The goal is to find the share of Ti replaced by Hf that gives TiGe2 (Fddd) a lattice parameter b of 8.5903 Å, within 0.0020 Å. Calculations with SevenNet-0 in SevenNet are used for this. The set of possible settings is 0, 8.33, 12.5 and 25 %, and no others can be run.

The first calculation is at 25 %. The result is 8.6374 Å. A value above the target at the end of the range leaves only one direction open. The run with 8.33 % comes next and gives 8.5909 Å. This value is close enough to 8.5903 Å. No further runs are needed.